### Choice of strain along the line at right angles to a shortest lattice vector under uniaxial stress for a target electron affinity of WMoS4 (single layer)

The electron affinity of WMoS4 (single layer) should reach 4.40 eV, within 0.01 eV. The strain along the line at right angles to a shortest lattice vector under uniaxial stress needed for this is found by LDA calculations in Quantum ESPRESSO. The underlying structures come from a prior relaxation with PBEsol. The available settings are limited to 0, +1, +2 and +3 %.

The run at 0 % comes first and gives 4.25 eV.
With the value of the first run too low at the extreme setting, the search can proceed in one direction only. It continues with +1 %, giving 4.31 eV.
The direction was right, the step too short. A run further on, at +2 %, gives 4.36 eV.
Fitting a straight line to the last two runs puts the target near +2.8 %. At +3 %, the nearest available setting, the result is 4.43 eV.
The target of 4.40 eV lies between the results for +2 % and +3 %, which are neighbouring settings, yet neither result is within tolerance. The search ends without a match. The nearest result, 4.43 eV, comes from +3 %. Linear interpolation places the target at about +2.6 %.